Finding the share of Cu replaced by Mn at which the density of CuO (P4_2/mmc) is 5.554 g/cm³, within 0.060 g/cm³, took several r2SCAN calculations in the unnamed code, which I describe below. Runs are possible only at 0, 25, 50, 75 and 100 %, so that is the set of settings to choose from.

I started at 100 % and got 5.041 g/cm³.
Because the run at the end of the range already gave too low a value, the remaining candidates all lay on one side of it. Of those, 75 % was next, and it gave 5.375 g/cm³.
From a linear estimate based on the last two runs, the target should lie near 62 %, so I went to the nearest available setting, 50 %, and got 5.546 g/cm³.
Since this lies within the tolerance, the search was complete after three runs.